Calculations with PBEsol in CP2K 2026.2 determine at which biaxial strain in the (001) plane the mean nearest-neighbour distance of WO3 (ReO3 type) reaches 1.919 Å within 0.001 Å. Calculations are available only at 0, +1, +2 and +3 %.

At 0 %, the first run yields 1.894 Å. The current value is too low, and stretching a crystal usually moves its atoms apart. Accordingly, +2 % is tried next and yields 1.910 Å. From a straight line through the last two results, the target lies at about +3.1 %. We run at +3 %, the nearest setting available, and obtain 1.919 Å. This lies within tolerance, so the search stops after three runs.